Selection from crystals of space group Pmmm on the basis of maximum zone-centre phonon frequency without LO shift

Among 14 crystals of space group Pmmm, the one with a maximum zone-centre phonon frequency without LO shift of 377.1 cm⁻¹, within 30.0 cm⁻¹, was sought. The maximum zone-centre phonon frequency without LO shift was calculated for one candidate at a time at the PET-OMAD-S level with UPET. The following table lists the candidates together with their mean nearest-neighbour distance, taken from earlier calculations.

```
candidate   mean nearest-neighbour distance (Å)
Ta2AlCu                                   2.721
Ti7TaSi8                                  2.597
Hf3Ti5N8                                  2.136
LiYZnP2                                   2.547
YNbB4                                     2.032
SrCaSbI                                   3.161
ReW2TeO12                                 1.879
CaZn2BiSb                                 2.702
Tl2Pt10AsP                                2.551
ZnGaCu                                    2.473
Al5Cu                                     2.723
Hf2SiGeTe8                                2.768
Na3Cu3AsN                                 2.210
Pt3PbS4                                   2.368
```

For crystals of space group Pmmm, earlier results indicate that the maximum zone-centre phonon frequency without LO shift is mostly lower when the mean nearest-neighbour distance is larger. This relation was applied in selecting the candidates.

A value of 939.4 cm⁻¹ was obtained for the first candidate, ReW2TeO12.

A crystal with a larger mean nearest-neighbour distance was required, since the result was too high. For Ti7TaSi8, with 2.597 Å, the calculation yielded 389.0 cm⁻¹.

Agreement within the tolerance was thereby obtained, and the search among the crystals was ended after two runs.